## Finding the pressure that gives InAgO2 (R-3m) the wanted minimum direct gap

For InAgO2 (R-3m), we search for the pressure that gives a minimum direct gap of 1.04 eV, within 0.02 eV. Each run uses WC in SIESTA. We can run the calculations only at 0, 5, 10 and 20 GPa.

At 0 GPa, the first calculation yields 0.89 eV.
Our first run sits at an extreme setting, and its value comes out too low. Only settings on one side remain, so we try 5 GPa next, which gives 1.00 eV.
The last step goes the right way but not far enough, so we continue to 10 GPa. It gives 1.09 eV.
Between 5 GPa and 10 GPa there is no further setting to try, and neither result falls within the tolerance of the target. The best we have is 5 GPa, which gives 1.00 eV. Interpolating linearly, 1.04 eV would lie at about 7.2 GPa.